The aim of this search is the strain along [001] under uniaxial stress that brings the density of SbO2 (C2/c) to 6.834 g/cm³ within 0.004 g/cm³. All runs use PBEsol+D3(BJ) in SIESTA. Runs are possible only at -0.8, 0, +0.8 and +1.6 %, so the answer has to come from these settings.

My first calculation was at 0 %. The result is 6.803 g/cm³. The value so far was too low. Since stretching a crystal usually lowers its density, I moved to -0.8 %, on the side this points to, and obtained 6.832 g/cm³. With that, the target of 6.834 g/cm³ is met within the tolerance, after two runs in total.